The density across crystals of space group P6_3/mcm that contain tin and the search for a target value

The question: which of 11 crystals of space group P6_3/mcm that contain tin has a density of 7.3 g/cm³, within 0.2 g/cm³? The density is calculated with PET-OMat-S in UPET, one candidate at a time.

The mean atomic mass is available for all candidates:

| candidate | mean atomic mass (u) |
|---|---|
| Hf5CoSn3 | 145.28 |
| La5Sn3 | 131.33 |
| Zr5Sn3 | 101.53 |
| Sc5Sn3 | 72.61 |
| Mn5Sn3 | 78.85 |
| Zr5AuSn3 | 112.14 |
| Zr5CuSn3 | 97.31 |
| Ti5Sn3 | 74.43 |
| Hf5GaSn3 | 146.48 |
| Lu5Sn3 | 153.87 |
| Hf5CuSn3 | 145.79 |

Earlier results on crystals of space group P6_3/mcm that contain tin help here. Where the mean atomic mass is higher, the density is mostly higher. The next candidate is chosen on this basis.

We calculate Sc5Sn3 first. Its density is 5.1 g/cm³. Below the target, so we move to a higher mean atomic mass. Zr5Sn3 (101.53 u) yields 7.4 g/cm³. That crystal meets the target of 7.3 g/cm³. The search ends after two runs.